**Pressure required for a target lattice parameter a in Sc3InB (Pm-3m)**

We want to find the pressure that brings the lattice parameter a of Sc3InB (Pm-3m) to 4.5846 Å, within 0.0090 Å. The lattice parameter a is calculated with AM05, using Quantum ESPRESSO. The available settings are limited to 0, 3, 6 and 12 GPa, and no runs are possible between or beyond them.

The first run, at 12 GPa, gives 4.4586 Å.

So far the result is too low. It is known that pressure usually shortens the lattice parameters, and this points to 6 GPa as the next setting. That run gives 4.5390 Å.

A straight line through the last two runs reaches the target at about 2.6 GPa. The nearest available setting is 3 GPa, which gives 4.5857 Å.

That result is close enough to 4.5846 Å, and the search stops.